**Reaching a target c-axis lattice thermal conductivity at 300 K in CdS (wurtzite) by varying the strain along [0001] under uniaxial stress**

To find the strain along [0001] under uniaxial stress at which CdS (wurtzite) has a c-axis lattice thermal conductivity at 300 K of 16.3 W/(m K), within 0.1 W/(m K), a series of r2SCAN calculations was run in the unnamed code. Only the settings -2, -1, 0, +1 and +2 % were available for the runs.

We start at +1 %, where the calculation yields 15.8 W/(m K). The result falls short of the target, and one run is not enough to tell which way to go. At 0 %, the second run yields 15.2 W/(m K). From the last two runs, a linear estimate puts the target at about +1.8 %. The closest setting available is +2 %, and there the result is 16.3 W/(m K). This meets the target of 16.3 W/(m K): at +2 %, the value is 16.3 W/(m K), reached after three runs.

The runs discussed above are summarized below, listed in the sequence in which they were made.

| strain (%) | c-axis lattice thermal conductivity at 300 K (W/(m K)) |
|---|---|
| 1 | 15.8 |
| 0 | 15.2 |
| 2 | 16.3 |